Among 12 crystals that contain lead, which one reaches a mean nearest-neighbour distance of 3.1606 Å, within 0.0400 Å? Candidates are calculated one by one with PBEsol in SIESTA. Already known for every crystal is the mean atomic mass, given in the table below.

```json
[
  {"candidate": "Cs4SnPb3Br12", "structure": "Im-3m", "mean atomic mass (u)": 112},
  {"candidate": "SnPbO3", "structure": "P4mm", "mean atomic mass (u)": 75},
  {"candidate": "CsPbF3", "structure": "cubic perovskite", "mean atomic mass (u)": 79},
  {"candidate": "Ba2Zn3PbO6", "structure": "C2", "mean atomic mass (u)": 64},
  {"candidate": "ZnPdPb2O6", "structure": "R3", "mean atomic mass (u)": 68},
  {"candidate": "SiGe2Pb", "structure": "Cm", "mean atomic mass (u)": 95},
  {"candidate": "SnPb4Se3S2", "structure": "R-3m", "mean atomic mass (u)": 125},
  {"candidate": "ScTaPb2O6", "structure": "Amm2", "mean atomic mass (u)": 74},
  {"candidate": "ZrSn2PbO6", "structure": "P4/mmm", "mean atomic mass (u)": 63},
  {"candidate": "Mg4PbSb2P2", "structure": "P4/mmm", "mean atomic mass (u)": 68},
  {"candidate": "Ge9Pb", "structure": "Imm2", "mean atomic mass (u)": 86},
  {"candidate": "Sn2PbTe3", "structure": "P-3m1", "mean atomic mass (u)": 138}
]
```

For crystals that contain lead, earlier results suggest that a higher mean atomic mass usually comes with a larger mean nearest-neighbour distance, so the choice follows that trend.

First up is SnPbO3, which gives 2.1518 Å.

The value falls short, so the choice falls on SnPb4Se3S2, which has a higher mean atomic mass of 125 u. It gives 2.9930 Å.

Drawing a straight line through the last two points, the target sits near a mean atomic mass of 135 u. The closest remaining candidate is Sn2PbTe3 at 138 u, which gives 3.1751 Å.

With that, the search is over, since this crystal meets the target within tolerance.